## Dependence of the volume per atom of NbC (rock salt) on pressure

The search determines the pressure at which the volume per atom of NbC (rock salt) reaches 10.875 Å³ to within 0.020 Å³, using PET-OMAD-S calculations in UPET. The computed data cover only the settings 0, 2.5, 5 and 7.5 GPa.

The first run, at 0 GPa, gives 11.030 Å³.

It is known that pressure lowers the volume per atom. As the value obtained so far is too high, 5 GPa is chosen next and yields 10.827 Å³.

The target lies between the results at 0 GPa and 5 GPa, so 2.5 GPa is tried next, giving 10.925 Å³.

The target of 10.875 Å³ lies between the results for the adjacent settings 2.5 GPa and 5 GPa, neither of which is within the tolerance. The search therefore ends without a match. The nearest result, 10.827 Å³, belongs to 5 GPa, and linear interpolation places the target at about 3.8 GPa.